The task was to identify which of 10 sheets that contain sulfur has an electron affinity of 3.9 eV within 0.1 eV. The electron affinity was computed successively for individual candidates with PBEsol in Quantum ESPRESSO 7.5. The structures entering these calculations had been optimized with PBE.

Values of the band gap from earlier calculations are collected for all candidates in the following table.

```
candidate	band gap (eV)
WMoSe2S2	1.6
Mo3Se2S4	1.6
WS2	1.8
GeSn2S6	1.2
ZrSnS4	0.2
Hf6TeSe10S	0.5
PtSnS4	1.2
TiS2	0.7
In2TeS	1.3
CuInS2	1.1
```

Among sheets that contain sulfur, a larger band gap has mostly been found together with a smaller electron affinity in earlier results, and the selection of candidates was guided accordingly.

1. The calculation for GeSn2S6, taken first, gives 5.5 eV.
2. As the result exceeds the target, we turned to a crystal with a larger band gap, namely WS2 (1.8 eV), which yields 3.9 eV.

This crystal thus satisfies the target of 3.9 eV within the tolerance and is the one sought.